We want to find the strain along [001] under uniaxial stress at which the isotopically pure lattice thermal conductivity at 300 K of Na2Se (antifluorite) comes to 4.68 W/(m K), to within 0.04 W/(m K), using PBEsol calculations in VASP. The calculations can be done at -3, -1.5, 0, +1.5 and +3 % and at no other settings.

A first run at 0 % yields 4.47 W/(m K). Too low, and with one run we do not know in which direction to change the setting. The second run, at +1.5 %, gives 4.25 W/(m K). From a linear estimate through the last two points, the target lies near -1.4 %. We ran the closest available setting, -1.5 %, and obtained 4.69 W/(m K). This result is inside the tolerance, so the search is complete.